### A target maximum zone-centre phonon frequency without LO shift among crystals of three elements

Goal: among 12 crystals of three elements, one with a maximum zone-centre phonon frequency without LO shift of 375.2 cm⁻¹, within 10.0 cm⁻¹. The maximum zone-centre phonon frequency without LO shift is calculated per candidate with PET-OMat-S in UPET 0.3.1. Earlier calculations give the mean nearest-neighbour distance for every candidate. These values are collected in the following table.

```
candidate          mean nearest-neighbour distance (Å)
SrLi2Si2 (I4/mmm)                                2.672
AlFe2Co3 (P4/mmm)                                2.453
WSnS4 (Imma)                                     2.451
Zr2RuC (P6_3/mmc)                                2.437
Li2CuCl3 (P-3m1)                                 2.562
In3Ni2Cu (Cmmm)                                  2.641
Al3GaS6 (R3)                                     2.400
AgPd2Ru (Heusler)                                2.746
ZnCd3Te4 (P3m1)                                  2.797
FeNiB8 (C2/m)                                    1.765
Ti3Cu7Mo3 (R3m)                                  2.503
Co5Ag6Ir (P3m1)                                  2.620
```

For crystals of three elements, earlier results link a larger mean nearest-neighbour distance to a lower maximum zone-centre phonon frequency without LO shift in most cases. The choice of candidates follows this rule.

1. We start with FeNiB8 and obtain a maximum zone-centre phonon frequency without LO shift of 897.9 cm⁻¹.
2. The value is too high. Ti3Cu7Mo3, with a larger mean nearest-neighbour distance of 2.503 Å, comes next and gives 340.7 cm⁻¹.
3. The last two results, joined by a straight line, point to a mean nearest-neighbour distance near 2.457 Å. Running AlFe2Co3, whose mean nearest-neighbour distance of 2.453 Å is the nearest among those left, gives 340.7 cm⁻¹.
4. Since the value is below the target, the next choice is Al3GaS6, whose mean nearest-neighbour distance is smaller at 2.400 Å. The result is 381.9 cm⁻¹.

The result matches the target of 375.2 cm⁻¹, so this is the crystal sought. The search ends after four runs.